To find the strain along [100] under uniaxial stress for which the isotopically pure lattice thermal conductivity at 300 K of FeAs2 (Pnnm) equals 42.53 W/(m K) within 0.50 W/(m K), we run a series of PET-MAD-S 1.6 calculations in UPET. The calculations are limited to a fixed set of settings, namely -3, -1.5, 0, +1.5 and +3 %.

We start at +1.5 %, which gives 34.64 W/(m K).

The value is below the target. One run alone cannot tell us the direction, so we try 0 % next and obtain 36.88 W/(m K).

From a linear estimate based on the last two runs, the target lies at about −3.8 %. Running at −3 %, the nearest available setting, yields 42.48 W/(m K).

With the result inside the tolerance around the target of 42.53 W/(m K), the search is complete.